## Which of the crystals that contain gallium reaches a given minimum optical phonon frequency

This section searches 9 crystals that contain gallium for a minimum optical phonon frequency of 32 cm⁻¹ within 3 cm⁻¹. Each candidate is calculated in turn with CHGNet 0.3.0 in the chgnet package.

The table below lists the known mean atomic mass of every candidate.

| candidate | mean atomic mass (u) |
|---|---|
| GaInAs2 (P-4m2) | 83.60 |
| ScZnGaO4 (R3m) | 34.87 |
| InGaZnO4 (R3m) | 44.85 |
| CaGa2P2 (P6_3/mmc) | 48.29 |
| GaAlAs2 (R3m) | 61.64 |
| GaAl3N4 (P-43m) | 25.84 |
| AgGaS2 (I-42d) | 60.43 |
| Ga2InN3 (I-4m2) | 49.38 |
| GaInN2 (R3m) | 53.14 |

Earlier results for crystals that contain gallium show that those with a higher mean atomic mass mostly have a lower minimum optical phonon frequency. This guides the choice of candidates.

The first candidate is CaGa2P2, and its minimum optical phonon frequency comes out as 37 cm⁻¹.

The value exceeds the target, so we move to GaInN2, whose mean atomic mass of 53.14 u is higher. It gives 85 cm⁻¹.

The result for GaInN2 goes against the rule of thumb and away from the target, showing that the mean atomic mass does not settle the question alone. We continue with GaAlAs2, whose mean atomic mass is higher at 61.64 u, because the last result is too high. This yields 32 cm⁻¹.

This crystal meets the target of 32 cm⁻¹, and the search stops.